Screening crystals of two elements for a target volume per atom

The task is to find, among 11 crystals of two elements, a crystal with a volume per atom of 20.245 Å³. The tolerance is 1.000 Å³. The calculations use PBE+SOC in the unnamed plane-wave code, one candidate at a time.

The following table gives one known value per candidate, the mean atomic mass.

| candidate | structure | mean atomic mass (u) |
|---|---|---|
| CuI | zinc blende | 95.22 |
| RbBr | CsCl type | 82.69 |
| ZrB2 | P6/mmm | 37.61 |
| MnO2 | CdI2 type | 28.98 |
| InSb | zinc blende | 118.29 |
| RbCl | rock salt | 60.46 |
| BaTe | rock salt | 132.47 |
| GaN | zinc blende | 41.87 |
| MgSe | rock salt | 51.64 |
| MnSi | rock salt | 41.51 |
| BAs | zinc blende | 42.87 |

We use a rule from earlier results for crystals of two elements. In these crystals, the volume per atom mostly rises with the mean atomic mass. So a higher mean atomic mass points to a larger volume per atom.

BaTe is the first candidate. It gives a volume per atom of 44.076 Å³. Since the result is too high, the next candidate has a lower mean atomic mass. It is MgSe, whose mean atomic mass is 51.64 u. The calculation gives 20.899 Å³. This crystal meets the target within the tolerance. No further candidates are needed.